Target: a mean nearest-neighbour distance of 2.3872 Å ± 0.0009 Å for Zr3Ti3In2C2 (P-4m2). The setting varied is biaxial strain in the (001) plane, and each run is a PBE calculation in GPAW. The available settings are limited to 0, +0.75, +1.5 and +2.25 %.

Run 1 is at 0 % and gives 2.3694 Å. The current value is too low, and stretching a crystal usually moves its atoms apart. The search therefore continued with +1.5 %, which produced 2.3817 Å. The last two runs, joined by a straight line, point to about +2.17 %. Taking the nearest available setting, +2.25 %, gives 2.3878 Å. This meets the target within the tolerance, and the search finished after three runs.